# Finding a crystal with a wanted Fermi velocity among crystals of space group P3m1

The question here is which of 12 crystals of space group P3m1 has a Fermi velocity of 4.888 ×10⁵ m/s, within 0.080 ×10⁵ m/s. The Fermi velocity is calculated one candidate at a time with r2SCAN in the unnamed code. The table below lists the known mean atomic mass for each of the candidates.

```json
[
  {"candidate": "TiNbB", "mean atomic mass (u)": 50.53},
  {"candidate": "NiTeSe", "mean atomic mass (u)": 88.42},
  {"candidate": "TaNbC", "mean atomic mass (u)": 95.29},
  {"candidate": "HfWCN", "mean atomic mass (u)": 97.09},
  {"candidate": "AlWMoC", "mean atomic mass (u)": 79.70},
  {"candidate": "TaVGe", "mean atomic mass (u)": 101.51},
  {"candidate": "RuMoSiC", "mean atomic mass (u)": 59.28},
  {"candidate": "NbVSi", "mean atomic mass (u)": 57.31},
  {"candidate": "CuAgIrRu", "mean atomic mass (u)": 116.18},
  {"candidate": "CuPtIrRu", "mean atomic mass (u)": 137.98},
  {"candidate": "AgRhRu2", "mean atomic mass (u)": 103.23},
  {"candidate": "MgVN2", "mean atomic mass (u)": 25.82}
]
```

Earlier results for crystals of space group P3m1 show that those with a higher mean atomic mass mostly also have a higher Fermi velocity. This was used to guide the choice of candidates.

1. The first calculation is for MgVN2 and gives 1.205 ×10⁵ m/s.
2. The result lies below the target, so CuAgIrRu is tried next, as its mean atomic mass is higher (116.18 u). It gives 4.915 ×10⁵ m/s.

With this value inside the tolerance, this crystal is the one that was looked for.